I wanted to know at which pressure the density of NbMoSeS3 (P3m1) reaches 5.498 g/cm³, within 0.010 g/cm³. I answered this with calculations using PBE+D3(BJ) in the unnamed code. My runs can be set up at 0, 0.5, 1, 1.5 and 2 GPa and nowhere else.

My first run was at 0 GPa, and the result is 5.417 g/cm³.
The current value is too low. From physics, pressure raises the density. The next setting is therefore 1 GPa, and there the value is 5.522 g/cm³.
With the target between the values at 0 GPa and 1 GPa, I chose 0.5 GPa for the next run. It gives 5.472 g/cm³.
The target of 5.498 g/cm³ lies between the results for 0.5 GPa and 1 GPa, two neighbouring settings, but neither result is within the tolerance. The closer of the two is 1 GPa, with 5.522 g/cm³. A straight line between the two results reaches 5.498 g/cm³ at about 0.76 GPa.